The aim of this search is to find the share of Sn replaced by Ge at which the band gap of ScAuSn (half-Heusler) reaches 0.30 eV, within 0.01 eV. Each setting is checked by a calculation with PBEsol in FLEUR. A prior relaxation with r2SCAN provided the crystal structures on which these calculations are based. No runs can be made between the listed settings, which are 25, 50, 75 and 100 %.

The first run, at 25 %, gives 0.17 eV. With the starting setting at the edge of what is available and its result below the target, the search can only proceed in one direction. It moves to 50 %, where the calculation returns 0.20 eV.

Continuing in the same direction, which proved correct but insufficient, the run at 75 % yields 0.25 eV. A linear estimate based on the last two runs gives about 100 %, and the run at the nearest available setting, 100 %, results in 0.30 eV. This result lies within the tolerance around the target of 0.30 eV, so the search stops here after four runs.